The question addressed is which pressure gives W2SeS3 (Cm) a mean nearest-neighbour distance of 2.4227 Å to within 0.0006 Å. The answer comes from a series of GFN1-xTB calculations in tblite. The available settings are 0, 1, 2, 3 and 4 GPa, and runs at any other setting are not possible.

Starting at 2 GPa, the workflow obtains 2.4252 Å. The value obtained so far is too high. Because pressure usually brings the atoms closer together, the search moves to 3 GPa, which gives 2.4225 Å. Since the result falls inside the tolerance, the search is complete after two runs.